This entry determines the strain along [0001] under uniaxial stress at which the mean nearest-neighbour distance of Zn4CdS5 (R3m) reaches 2.3365 Å, within 0.0009 Å, using PBEsol calculations in SIESTA. Runs exist for 0, +0.75, +1.5 and +2.25 % only.

The first run, at +0.75 %, gives 2.3339 Å. So far the result is too low, and stretching a crystal usually moves its atoms apart. The search therefore moves to +2.25 %, which gives 2.3434 Å. A straight line through the last two runs reaches the target at about +1.16 %. The nearest available setting is +1.5 %, which gives 2.3383 Å. No setting meets the target. Neighbouring settings +0.75 % and +1.5 % give results on either side of 2.3365 Å, both outside the tolerance. Of the two, +1.5 % comes closest with 2.3383 Å, and a linear interpolation places the target at about +1.19 %.